This search covers 10 crystals that contain nitrogen. We seek a band gap of 1.0 eV within 0.1 eV. Each candidate is calculated in turn with PBEsol in GPAW. The structures come from an earlier relaxation with rev-vdW-DF2. We already know the mean atomic mass of all candidates. The table shows it.

```
candidate	structure	mean atomic mass (u)
SrSiN2	P-6m2	35.9
AlB3N4	Pm	14.4
B6PN5	P-62m	13.8
Ga2PN	P-6m2	46.1
B8SbN7	Fmm2	19.1
BN	Fmm2	12.4
CaSiN2	P-6m2	24.0
B8PN7	Fmm2	13.5
BN	rock salt	12.4
Ge2NF	Aem2	44.6
```

Earlier results for crystals that contain nitrogen show that a higher mean atomic mass mostly goes with a smaller band gap. This guides the choice.

1. A first calculation, for B8SbN7, gives 0.6 eV.
2. Below the target, the search moves to a lower mean atomic mass and takes B6PN5 (13.8 u). This gives 1.0 eV.

This is the crystal sought. In total, two runs were made.